I ran revPBE in the unnamed plane-wave code to find the volume per atom at which InSb (zinc blende) reaches a pressure of 1.4 GPa. The tolerance was 0.3 GPa. The runs are limited to 33.984, 34.956, 36.035, 36.787, 37.538, 38.289 and 39.039 Å³.

At 33.984 Å³, the first result is 4.3 GPa. The current value is too high. The relevant fact here is that a smaller volume means a higher pressure. Following it, the next setting is 36.035 Å³. That run gives 1.5 GPa. This is close enough to 1.4 GPa. The search ends after two runs.